Finding the biaxial strain in the (001) plane that gives Mn2AsP (Pmn2_1) a chosen volume per atom

The task is to find the biaxial strain in the (001) plane that brings the volume per atom of Mn2AsP (Pmn2_1) to 13.01 Å³, within 0.05 Å³. Each run is a PBEsol calculation in Quantum ESPRESSO. Only the settings -3, -1.5, 0, +1.5 and +3 % are open to us.

The starting point is 0 %. There the value is 12.57 Å³. So far the value is too low. We know that stretching a crystal usually gives it more volume. The search therefore moves to +1.5 %. The result is 12.81 Å³. A straight line through the last two runs reaches the target at about +2.7 %. The nearest available setting is +3 %. It gives 13.04 Å³. That result is close enough to the target of 13.01 Å³. The search stops here.